**Selecting among films that contain tin by minimum direct gap**

Task: find which of 11 films that contain tin has a minimum direct gap of 1.6 eV, within 0.1 eV. Minimum direct gap is calculated one candidate at a time with LDA in CP2K.

The candidates and their mean nearest-neighbour distances, from earlier calculations:

| candidate | crystal structure | film | mean nearest-neighbour distance (Å) |
|---|---|---|---|
| PbSnS2(110) | P4/mmm | 11.8 Å | 2.6005 |
| MgGe3SnO8(100) | – | 10 Å, Sn at the surface | 1.8887 |
| GeSnTe2(11-20) | – | 8 Å, Sn at the surface | 2.8554 |
| Si2Ge2SnC(100) | Imm2 | 3.8 Å | 2.0126 |
| SnSiO4(100) | Pmn2_1 | 5.9 Å | 1.7468 |
| CdSnTe2(11-20) | R-3m | 4.4 Å | 2.8087 |
| SnPbTeS(11-20) | R3m | 8.6 Å | 2.7262 |
| Ti3Sn3Se2S10(110) | – | 8 Å, Se at the surface | 2.3828 |
| SnSO(001) | P2_13 | 8.6 Å | 2.1109 |
| Si5SnC6(10-10) | P31m | 14.3 Å | 1.8511 |
| Sn2SeS(100) | Pmn2_1 | 6.2 Å | 2.5213 |

Earlier results for films that contain tin show that those with a larger mean nearest-neighbour distance mostly have a smaller minimum direct gap. This guides the choice of the next candidate.

Candidate one, Sn2SeS(100), yields 0.9 eV. The value is too low. SnSO(001), whose mean nearest-neighbour distance is smaller at 2.1109 Å, gives 0.6 eV. The rule of thumb fails for SnSO(001): its result is further from the target. Factors besides mean nearest-neighbour distance play a part. To raise the value, SnSiO4(100) (mean nearest-neighbour distance 1.7468 Å, so smaller) is tried: 1.6 eV. That meets the target within the tolerance. This crystal is the one sought, and the search ends here.